Which of the films that contain niobium has the wanted maximum atomic spin moment

Which crystal, of 11 films that contain niobium, reaches a maximum atomic spin moment of 2.74 μB, within 0.09 μB? Candidates are calculated singly with r2SCAN in VASP. Structures had been relaxed with PBEsol before these calculations.

The table lists the density of states near the Fermi level of each candidate, taken from earlier calculations.

| candidate | crystal structure | film | DOS within 0.2 eV of the Fermi level (states/eV per atom) |
|---|---|---|---|
| NbMnP(010) | Pnma | 3.6 Å | 0.7 |
| NbCrAlC(11-20) | P-6m2 | 7.4 Å | 0.5 |
| NbVO4(010) | Pmma | 7.8 Å | 0.3 |
| NbCrSi4(0001) | – | 9 Å, Cr at the surface | 0.6 |
| NbVIr2(101) | – | 9 Å, V at the surface | 0.8 |
| Nb3MoN4(10-10) | – | 10 Å, Mo at the surface | 0.2 |
| TiNbO4(010) | Pnc2 | 4.7 Å | 0.3 |
| NbMnIr2(101) | – | 9 Å, Mn at the surface | 0.8 |
| Nb3V2Rh5(101) | – | 11 Å, V at the surface | 0.8 |
| NbVN2(100) | Imm2 | 7.1 Å | 0.2 |
| Ti3Nb3Se2O10(100) | – | 10 Å, Se at the surface | 0.4 |

In earlier results for films that contain niobium, density of states near the Fermi level and maximum atomic spin moment mostly rise together. A candidate with a higher density of states near the Fermi level is therefore expected to have a larger maximum atomic spin moment.

1. The first candidate is NbMnIr2(101), with a maximum atomic spin moment of 3.94 μB.
2. Above the target. NbCrAlC(11-20) has a lower density of states near the Fermi level, 0.5 states/eV per atom, and gives 2.73 μB.

That matches 2.74 μB within the tolerance. The search stops after two runs.